## A search over the biaxial strain in the (001) plane for a target volume per atom of ZnPbP2 (I-42d)

For ZnPbP2 (I-42d), the volume per atom depends on the biaxial strain in the (001) plane. The aim is a volume per atom of 23.922 Å³, within 0.030 Å³. We calculate it with PBEsol in the unnamed code. Only the settings 0, +1, +2 and +3 % can be computed. Values between them are not available.

A first calculation at 0 % yields 23.491 Å³. So far the result is too low. It is known that stretching a crystal usually gives it more volume. The search therefore moves to +1 %. The value there is 23.711 Å³. A straight line through the last two runs reaches the target at about +2.0 %. The nearest available setting is +2 %. It gives 23.929 Å³. This lies within the tolerance of the target, so the search ends.

The table below lists all runs described above, in the order in which they were made.

```
strain (%)	volume per atom (Å³)
0	23.491
1	23.711
2	23.929
```